Target: a density of 7.14 g/cm³ for SnSb (Pmna), within 0.01 g/cm³. The biaxial strain in the (001) plane is varied, and each run is calculated with SevenNet-l3i5 in SevenNet. Only the settings -3, -2, -1 and 0 % are accessible to the calculations.

Starting at -2 %, the result is 7.06 g/cm³. As the value is too low and stretching a crystal usually lowers its density, the next run uses -3 %. The result is 7.14 g/cm³. The result is within tolerance, which ends the search after two runs.